## Selection by mean nearest-neighbour distance among crystals of three elements

PET-MAD-S 1.6 calculations in UPET are used to identify, among 17 crystals of three elements, a crystal whose mean nearest-neighbour distance equals 1.5941 Å within 0.0400 Å. One candidate is calculated at a time. For every candidate, the mean atomic mass is already available and is listed below.

| candidate | structure | mean atomic mass (u) |
|---|---|---|
| HfVGe | I4/mmm | 101 |
| ZrRu3N4 | C2/m | 56 |
| GaInO3 | Cm | 47 |
| WSi2C3 | P3m1 | 46 |
| Ga5Sb4As | I-4 | 91 |
| BaMoO3 | cubic perovskite | 56 |
| AgPN2 | I-42d | 42 |
| CdSe2O5 | C2/c | 44 |
| AlB5N6 | P3m1 | 14 |
| ScInN2 | P4/mmm | 47 |
| Ba2Si3Ge | Imm2 | 72 |
| HfMoSi | P3m1 | 101 |
| Ge3TeSe2 | C2/c | 84 |
| Ti2P4Se | P-6m2 | 43 |
| Pb5Te2S3 | R-3m | 139 |
| NiPdGe2 | Pmn2_1 | 78 |
| Ta3NbC4 | Pmmm | 85 |

Among crystals of three elements, a larger mean nearest-neighbour distance has mostly been found together with a higher mean atomic mass in earlier work. The selection is guided accordingly.

The search begins with Ti2P4Se, for which a mean nearest-neighbour distance of 2.3592 Å is calculated. Since this result is too high, a crystal with a lower mean atomic mass is selected next: AlB5N6, with 14 u, which gives 1.5775 Å. This result is within the tolerance, so this crystal was identified as the one sought.